**Which biaxial strain in the (100) plane gives ZrHf3O8 (Amm2) the wanted density**

The target is a density of 9.64 g/cm³ for ZrHf3O8 (Amm2), with a tolerance of 0.01 g/cm³. The setting varied is biaxial strain in the (100) plane. Each run is a PBEsol calculation in Quantum ESPRESSO 7.5. Calculations can be run at -0.8, 0, +0.8 and +1.6 % and at no other settings.

Starting at +0.8 % gives a value of 9.45 g/cm³.

The value so far is too low. It is known that stretching a crystal usually lowers its density. The next setting is therefore -0.8 %. It gives 9.64 g/cm³. That is within the allowed distance from 9.64 g/cm³. The search is complete.